This search examines 10 films that contain indium for a band gap of 1.636 eV, with a tolerance of 0.060 eV. Each candidate is calculated individually with LDA, using the unnamed code.

For each candidate, the mean nearest-neighbour distance is available from earlier calculations. The values are as follows.

```
candidate         crystal structure                    film  mean nearest-neighbour distance (Å)
Al2InBSb4(11-20)                R3m                   8.4 Å                               2.5004
ScInCdO4(11-20)                 R3m                   8.5 Å                               2.0558
InCuPI(11-20)                   R3m                  10.3 Å                               2.3495
Mg2Al3In(11-20)                   –  9 Å, In at the surface                               2.8322
Al3GaIn2As6(100)               C2/m                  20.4 Å                               2.5965
ScInO3(11-20)                   R-3                  10.7 Å                               2.0269
Y2ScInN4(11-20)                R-3m                   8.3 Å                               2.1992
InGaZnO4(11-20)                 R3m                   8.2 Å                               1.9211
In2SiS(11-20)                   R3m                   6.4 Å                               2.5430
Ti2InAg(110)                   P4mm                   7.0 Å                               2.7272
```

Since earlier results for films that contain indium show a smaller band gap mostly where the mean nearest-neighbour distance is larger, the candidates are chosen with this in view.

Starting with InCuPI(11-20), one obtains a band gap of 0.839 eV.

This is too low, so a crystal with a smaller mean nearest-neighbour distance is taken next. The choice is ScInO3(11-20), with a mean nearest-neighbour distance of 2.0269 Å, and it gives 2.367 eV.

The last two results, joined by a straight line, point to a mean nearest-neighbour distance of about 2.1812 Å. Calculation for the nearest remaining candidate, Y2ScInN4(11-20) with 2.1992 Å, returns 0.610 eV.

According to a linear estimate based on the last two results, the target corresponds to a mean nearest-neighbour distance of about 2.0986 Å. ScInCdO4(11-20), at 2.0558 Å, is the closest candidate remaining and gives 1.599 eV.

The target is met by ScInCdO4(11-20), whose calculated value is 1.599 eV.